### Solution: picking one of the crystals that contain palladium with a set density

Using PBEsol in VASP, candidates among 8 crystals that contain palladium are calculated one by one until one has a density within 0.300 g/cm³ of 8.488 g/cm³. For all candidates, the mean atomic mass is given below:

| candidate | structure | mean atomic mass (u) |
|---|---|---|
| LiPdF3 | P6_3/mmc | 34.07 |
| TiPd | CsCl type | 77.14 |
| LuPd | CsCl type | 140.69 |
| Pd4B | Pmm2 | 87.30 |
| CaPdI4 | P4/mmm | 109.02 |
| Pd2TeS | P-6m2 | 93.12 |
| AuPdSn2 | P-3m1 | 135.20 |
| Cu3Pd | Cu3Au type | 74.26 |

Among crystals that contain palladium, a higher mean atomic mass has mostly gone with a higher density in earlier results, so the search uses this as a guide.

The first candidate is LiPdF3, with a density of 4.109 g/cm³. The result lies below the target, so Pd2TeS, whose mean atomic mass is higher at 93.12 u, is tried. It gives 8.349 g/cm³. Here the crystal meets the target of 8.488 g/cm³, and no further candidates need checking.